Locating the pressure at which LaYO3 (P3m1) attains a given lattice parameter a

We sought the pressure at which the lattice parameter a of LaYO3 (P3m1) reaches 3.7705 Å to within 0.0020 Å, using PET-MAD-S 1.6 calculations in UPET 0.3.1. Runs are available at 0, 1.5, 3 and 6 GPa and at no other settings.

At 6 GPa, the initial run gave a value of 3.7477 Å.

It is known that pressure usually shortens the lattice parameters. With the current value too low, the search moved to 1.5 GPa, where the result was 3.7717 Å.

With this value inside the tolerance, the search was concluded.